To find the biaxial strain in the (001) plane that gives Co2SbAsS2 (P2_1) an in-plane stress of -2.4 GPa within 0.5 GPa, I ran PET-MAD-S 1.6 calculations in UPET. The available settings for runs are -1.6, -0.8, +0.8 and +1.6 %, and no others.

Starting at +0.8 % gives 2.3 GPa. The value so far is too high. Since more stretching needs more tensile stress, the next run was -0.8 %, which gave -2.4 GPa. The result is within the tolerance. The search is finished after two runs.